The aim is to identify which of 11 crystals that contain phosphorus has a band gap of 1.029 eV, to within 0.060 eV. The band gap is calculated with PBEsol+D3 in GPAW, one candidate at a time. Prior to these calculations, the crystal structures were relaxed with PBE.

For all candidates, the mean atomic mass is known in advance and is given below.

```
candidate	structure	mean atomic mass (u)
B4Sb3P	Amm2	54.9
Mg2HgAsP	P3m1	71.0
Mg2BeAsP	P3m1	32.7
Ga4Sb3P	Amm2	84.4
Ag3Bi2PS6	P-3m1	80.4
In2B2AsP3	Fmm2	52.4
CdHgPCl	Pmm2	94.9
GaP	zinc blende	50.3
Al4In2Sb4AsP	P3m1	77.5
BaNa2MgPNO8	P3	27.2
AlIn2P3	I-4m2	58.3
```

Among crystals that contain phosphorus, a higher mean atomic mass has generally been found to accompany a smaller band gap in earlier results. The selection of candidates is guided accordingly. For Al4In2Sb4AsP, the first crystal considered, the band gap comes out as 0.000 eV. This value is too low, so a crystal with a lower mean atomic mass is considered next: AlIn2P3, whose mean atomic mass is 58.3 u. It gives 1.060 eV. With this result, the crystal sought has been found, the target of 1.029 eV having been met after two runs.